### A search for a set band gap across crystals that contain sulfur

We calculate the band gap of 11 crystals that contain sulfur one by one with PBE0@PBE in GPAW 26.7.0 until one lands within 0.10 eV of 1.82 eV. We relax all structures with PBE before these calculations.

The table below lists the known mean atomic mass of each candidate.

```
candidate             mean atomic mass (u)
In2SeS (Pmn2_1)                       85.2
MgZnS2 (Pmc2_1)                       38.5
CdS (NiAs type)                       72.2
Cd3TeSeS (Imm2)                       96.0
NaLiS (half-Heusler)                  20.7
MgSnSeS (R3m)                         63.5
Zn3CdSe2S2 (P3m1)                     66.3
MgCdSeS (Pmm2)                        61.9
LuAlS3 (C2/m)                         59.6
Mg4Al6SO12 (I-43m)                    21.0
NaReS4 (I4_1/amd)                     56.2
```

Earlier results show a trend within crystals that contain sulfur. A higher mean atomic mass mostly comes with a smaller band gap, which points to the next candidate.

1. First, CdS yields 2.05 eV.
2. The result exceeds the target. We move to a higher mean atomic mass and take In2SeS (85.2 u), which yields 2.52 eV.
3. In2SeS breaks the rule of thumb and moves the value away from the target. Other factors besides mean atomic mass clearly matter, so the search proceeds. To bring the value down, we pick a crystal with a higher mean atomic mass, Cd3TeSeS at 96.0 u. It gives 1.81 eV.

That result matches the target within the tolerance, and this crystal is the one the search looks for.